At which pressure does the density of ZrReTe2S2 (P-6m2) come to 7.58 g/cm³, to within 0.02 g/cm³? This question is addressed through r2SCAN+D3(BJ) calculations carried out in VASP. The available settings are limited to 0, 0.5, 1, 1.5 and 2 GPa, and calculations at intermediate values are not possible.

The initial run was made at 1.5 GPa and produced 7.50 g/cm³. The value obtained so far is too low. Since pressure raises the density, the next run was made at 2 GPa, which gives 7.58 g/cm³. This lies within the tolerance of the target, and the search is concluded after two runs.